# Determination of the biaxial strain in the (100) plane at which Ga2Rh5As (Pbam) attains a target volume per atom

The question addressed was at which biaxial strain in the (100) plane the volume per atom of Ga2Rh5As (Pbam) attains 13.77 Å³, within 0.01 Å³. It was answered by PBEsol calculations performed with VASP 6.6.1. Runs are available at 0, +0.5, +1 and +1.5 % only.

The starting point was 0 %, for which 13.72 Å³ was found. A value that is too low has been obtained up to this point. Since stretching a crystal usually gives it more volume, the setting +0.5 % is selected next, and the result is 13.78 Å³. This lies within the tolerance, and the search is ended. An exact value of 13.77 Å³ would, by interpolation between the runs, correspond to about +0.417 %.